Among 12 crystals of the CdI2 type, we want one whose lattice parameter a comes to 3.2784 Å, within 0.0600 Å. The calculations use LDA in CP2K, one candidate at a time. The mean atomic mass is already known for every candidate. Here it is:

| candidate | mean atomic mass (u) |
|---|---|
| MnCo2 | 57.6 |
| VTe2 | 102.0 |
| CoNi2 | 58.8 |
| Al2Ni | 37.6 |
| Al2Ga | 41.2 |
| ZrS2 | 51.8 |
| SnSe2 | 92.2 |
| Ti2O | 37.2 |
| TiBr2 | 69.2 |
| ZrSe2 | 83.1 |
| MnI2 | 102.9 |
| NiTe2 | 104.6 |

Earlier results tell us something useful about crystals of the CdI2 type: when the mean atomic mass is higher, the lattice parameter a is mostly larger as well. This guides which candidate we pick.

For MnCo2, the first one we try, the lattice parameter a is 2.3951 Å. The value is below the target. We move to a higher mean atomic mass and pick MnI2, with 102.9 u, which gives 4.0344 Å. A straight line through the last two results puts the target at a mean atomic mass of about 82.0 u. Of the crystals left, ZrSe2 comes nearest, with 83.1 u, and it gives 3.7003 Å. The linear estimate from the last two results is a mean atomic mass of about 58.1 u. Among those left, CoNi2 is nearest at 58.8 u, and its result is 2.4231 Å. With a straight line through the last two results, the target should be at a mean atomic mass of about 75.1 u. Nearest to that among the rest is TiBr2, at 69.2 u, which gives 3.4065 Å. This search ends without finding the crystal we wanted. According to the results so far and the rule we used to choose candidates, its mean atomic mass should lie between 58.8 u and 69.2 u. None of the untried candidates has a mean atomic mass in that range. Over all five runs, the closest result was the one for TiBr2, at 3.4065 Å.